### Matching a required Debye temperature among crystals that contain strontium

Which of 14 crystals that contain strontium has a Debye temperature of 417 K, within 10 K? The Debye temperature is calculated with PET-OMat-S in UPET 0.3.1, one candidate at a time. The table lists the known mean atomic mass of every candidate.

```
candidate                  mean atomic mass (u)
SrZrPI (R3m)                                 84
SrCuH3 (cubic perovskite)                    31
BaSrMg4 (P6_3mc)                             54
Sr4MnPdO6 (C2/m)                             51
SrYFe2O5 (P4/mmm)                            41
SrNiGe3 (I4mm)                               73
Ba2SrCaLi4Bi4 (C2/m)                        106
SrAlGaSe4 (P4/nbm)                           71
Sr2Ca2GeSn (Pmn2_1)                          74
SrTiNi2Sb2 (R3m)                             83
Sr4AlGa3Si4H4 (P3m1)                         44
BaSrLi2Bi2 (P-3m1)                          109
SrTiO3 (cubic perovskite)                    37
SrLaNi2S6 (Fm-3m)                            54
```

For crystals that contain strontium, earlier results link a higher mean atomic mass to a lower Debye temperature in most cases. The choice of the next candidate follows this trend.

First comes SrAlGaSe4. Its Debye temperature is 211 K. To raise the result, a crystal with a lower mean atomic mass is taken: SrTiO3 (37 u). Its result is 666 K. Since the value lies above the target, BaSrMg4 is chosen next for its higher mean atomic mass of 54 u. It yields 183 K. A straight line through the two latest results gives about 46 u for the mean atomic mass. The nearest candidate left, Sr4AlGa3Si4H4 at 44 u, gives 409 K. This crystal meets the target of 417 K within the tolerance and is the one that was looked for.